I wanted the pressure at which FePt (P4/mmm) has a basal-plane Drude plasma energy of 6.90 eV, to within 0.01 eV. To find it, I ran PBE in VASP. Runs are possible at 0, 5, 10 and 20 GPa and at no other settings.

First run: 0 GPa, result 6.76 eV.

Since the starting setting was already an extreme one and the result was too low, I could only move in one direction. The next run, with 10 GPa, gives 6.90 eV. This meets the target of 6.90 eV within the tolerance, and I stopped after two runs.